### The band gap of PtS (P4_2/mmc) as a function of pressure

At which pressure does PtS (P4_2/mmc) have a band gap of 0.845 eV, within 0.020 eV? Calculations with G0W0@PBE in VASP provide the answer. The atomic positions and cell shapes had already been relaxed with PBEsol before the present calculations. We cannot choose the setting freely, because runs are possible only at 0, 3, 6 and 12 GPa.

A first calculation at 0 GPa yields 1.248 eV. Since the first run, made at the end of the range, gave a value that was too high, every setting that could lower it lies on the same side. We take 3 GPa next and find 1.215 eV.

The change was in the right direction, yet too small. Going further, to 6 GPa, gives 1.104 eV. The linear estimate from the last two runs is about 13.0 GPa. The nearest available setting is 12 GPa, and there the value is 0.853 eV. This agrees with the target within the tolerance, which concludes the search.

The following table summarises the runs made, keeping the order in which they were done.

```
pressure (GPa)  band gap (eV)
0                       1.248
3                       1.215
6                       1.104
12                      0.853
```